## InCuO (Pma2): volume per atom controlled by pressure

To locate the pressure that brings the volume per atom of InCuO (Pma2) to 18.1 Å³ (tolerance 0.1 Å³), we carried out a series of PBE calculations with the unnamed plane-wave code. Calculations are available only at the following settings: 0, 2, 4 and 6 GPa.

At 4 GPa, the calculation gives 15.9 Å³. It is known that pressure lowers the volume per atom. As the value so far was too low, the search moved to 0 GPa, where the result was 18.1 Å³. This lies within the tolerance of the target value, and the search therefore stops here.